Which of 12 crystals of space group P4mm has a transverse speed of sound of 1.99 km/s, within 0.08 km/s? Candidates are calculated one at a time, using MACE-MPA-0 in MACE 0.3.16. Earlier calculations supply the mean nearest-neighbour distance for each candidate. The table below gives them.

<table>
<tr><th>candidate</th><th>mean nearest-neighbour distance (Å)</th></tr>
<tr><td>Th2PIO2</td><td>2.627</td></tr>
<tr><td>FeCo2Ni4Pt</td><td>2.513</td></tr>
<tr><td>Fe2CoPt</td><td>2.542</td></tr>
<tr><td>W2Si3Ge</td><td>2.607</td></tr>
<tr><td>LaB5P</td><td>1.879</td></tr>
<tr><td>TiTaNb2</td><td>2.852</td></tr>
<tr><td>TiAlNiRu</td><td>2.573</td></tr>
<tr><td>NiPd</td><td>2.565</td></tr>
<tr><td>ZrTi2TaN4</td><td>2.109</td></tr>
<tr><td>K2Ca2SbAs</td><td>3.164</td></tr>
<tr><td>Ti3Ta2CuRh4</td><td>2.709</td></tr>
<tr><td>Ta3W3N4</td><td>2.176</td></tr>
</table>

For crystals of space group P4mm, mean nearest-neighbour distance and transverse speed of sound tend to move in opposite directions. Earlier results show a larger mean nearest-neighbour distance mostly paired with a lower transverse speed of sound. This steers the choice. The first candidate is LaB5P. Its transverse speed of sound comes out at 3.91 km/s. Too high. Th2PIO2, with a larger mean nearest-neighbour distance of 2.627 Å, comes next. It yields 2.03 km/s. The result matches 1.99 km/s. This crystal is the answer.